At which thickness of a film with (001) faces does TiSi2 (Cmcm) reach a work function of 4.500 eV, within 0.004 eV? We determine this by PBEsol calculations with VASP. All structures come from a preceding relaxation carried out with PBE. No settings other than 3.6, 5.4, 7.2 and 9 Å can be used for a run.

Run 1 is made at 5.4 Å. Result: 4.488 eV. That is too low. With one run we cannot tell which way to go, so a second run is made at 3.6 Å. It gives 4.394 eV. The last step went the wrong way. We turn around and try 9 Å, on the other side. It gives 4.572 eV. The runs at 5.4 Å and 9 Å lie on either side of the target. A run at 7.2 Å, between them, gives 4.498 eV. The result is within the tolerance, which completes the search. In total we made four runs.